Among 11 crystals of space group Pmn2_1, one with a density of 10.19 g/cm³, within 0.20 g/cm³, was sought. Candidates were calculated one after another with AM05 in SIESTA.

The mean atomic mass of each candidate was already known and is listed below.

| candidate | mean atomic mass (u) |
|---|---|
| FeTeS | 72 |
| PdPtSi2 | 89 |
| NbMoSiC | 57 |
| CuAgPdSn | 99 |
| ZrVSi2 | 50 |
| CdSO4 | 35 |
| VMnP2 | 42 |
| ScVSi2 | 38 |
| InNi2Sb | 88 |
| TiPtSi2 | 75 |
| HfPtSi2 | 107 |

For crystals of space group Pmn2_1, earlier results indicated that the density was mostly higher when the mean atomic mass was higher. Candidates were picked on that basis. The search began with FeTeS, which gave 7.09 g/cm³. The result lay below the target. The next candidate, HfPtSi2, had a higher mean atomic mass (107 u) and gave 11.75 g/cm³. A linear estimate from the last two results placed the target near a mean atomic mass of 95 u. The closest candidate left was CuAgPdSn, at 99 u, which gave 10.29 g/cm³. The match was found here, after three runs.